Tuning the density of TaWMo2Si8 (Cmm2) by pressure

The aim is to find the pressure at which the density of TaWMo2Si8 (Cmm2) reaches 7.848 g/cm³, within 0.010 g/cm³. Calculations with PBE in CP2K 2026.2 are used to answer this. Calculations are available only at 0, 1.5, 3 and 6 GPa, so the question can be answered only for these settings.

The search begins at 3 GPa, where the result is 7.899 g/cm³.

It is known that pressure raises the density. With the current value too high, the search therefore continues at 0 GPa, where the result is 7.785 g/cm³.

From a straight line through the latest two points, the target is expected at about 1.7 GPa. The next run therefore uses 1.5 GPa, the closest available setting, and yields 7.842 g/cm³.

In total three runs were needed, as this result falls within the tolerance.